A band gap of 0.723 eV, within 0.050 eV, is the target for a search among 14 crystals that contain germanium. Each candidate is calculated in turn with PBE+rVV10L in VASP 6.6.1. The geometries used here were obtained from an earlier relaxation with rVV10. Known values of mean atomic mass for all candidates are given in the following table.

```
candidate     structure  mean atomic mass (u)
GeO                Cmce                  44.3
GeSnS2           Pmc2_1                  63.9
ScGe2SbTe5         P3m1                 105.6
Ge6Sn2TeSe6S         Cm                  81.7
GaGe2SbTe5         P3m1                 108.3
GeSnO2             P4mm                  55.8
Ge2BiSbTe5         P3m1                 123.8
GeSb2Te2Se2         R3m                 104.2
GeSnTe2          Pmc2_1                 111.6
Ge3SnSe3S            Pm                  75.7
Ge2SeS           Pmc2_1                  64.1
Ge3Sn5O8             Cm                  58.7
GeSnSe2          Pmc2_1                  87.3
Ge3SnTeSe3           Pm                  87.6
```

Earlier results for crystals that contain germanium show that those with a higher mean atomic mass mostly have a smaller band gap. For crystals that contain germanium, this is used to guide the choice.

1. Calculation of the first candidate, Ge3Sn5O8, yields 1.581 eV.
2. With the result too high, GeSb2Te2Se2 is calculated next, as its mean atomic mass of 104.2 u is higher. The value obtained is 0.438 eV.
3. By linear estimate, the target corresponds to a mean atomic mass of about 92.9 u. The next candidate is therefore Ge3SnTeSe3, whose mean atomic mass is 87.6 u. It gives 0.577 eV.
4. The last two results, joined by a straight line, point to a mean atomic mass of about 70.2 u. The candidate Ge3SnSe3S, with 75.7 u, lies closest and gives 0.700 eV.

This result is close enough to 0.723 eV, and the crystal is taken as the one sought. In total, four runs were made.